Goal: find the share of N replaced by C at which the lattice parameter c of TaNbN2 (Pmm2) reaches 5.170 Å, within 0.001 Å. We run MACE-MPA-0 calculations in MACE 0.3.16. We can run the calculations only at 0, 6.25, 12.5 and 25 %.

The run at 6.25 % gives 5.149 Å.

Below target, direction unknown. Second run at 25 %: 5.170 Å. The value is close enough to 5.170 Å, so the search closes after two runs.